Screening minimum optical phonon frequencies of crystals of space group R-3m

This entry looks for a minimum optical phonon frequency of 96.6 cm⁻¹, to within 3.0 cm⁻¹, among 9 crystals of space group R-3m, calculating one candidate at a time with PET-OMat-S in UPET. The table below collects the mean nearest-neighbour distance of each candidate, known from previous calculations.

| candidate | mean nearest-neighbour distance (Å) |
|---|---|
| Ac4CuHgGe2 | 3.311 |
| Al4Pb | 2.883 |
| MnCo2Ni2 | 2.480 |
| Hf2V4C5 | 2.066 |
| AuBiS2 | 2.782 |
| Ca2PBr | 2.934 |
| NbCu | 2.781 |
| AlCu | 2.602 |
| LuNbC2 | 2.302 |

For crystals of space group R-3m, past results show a larger mean nearest-neighbour distance usually together with a lower minimum optical phonon frequency. Candidates are picked accordingly.

Starting with Ac4CuHgGe2, the result is 37.8 cm⁻¹. Since this falls short, a candidate with a smaller mean nearest-neighbour distance is chosen: AuBiS2 (2.782 Å), which returns 43.2 cm⁻¹. Below target, so the next pick is LuNbC2, whose mean nearest-neighbour distance, 2.302 Å, is smaller. Result: 122.3 cm⁻¹. The two most recent results, joined by a straight line, point to a mean nearest-neighbour distance of roughly 2.458 Å. MnCo2Ni2, with 2.480 Å, is the nearest remaining candidate, and its calculation gave 92.5 cm⁻¹. The search ends here with no match after four runs. Going by the results so far and the rule that guided the search, the wanted crystal should have a mean nearest-neighbour distance between 2.302 Å and 2.480 Å, but none of the untried candidates falls in that range. The closest result was for MnCo2Ni2, at 92.5 cm⁻¹.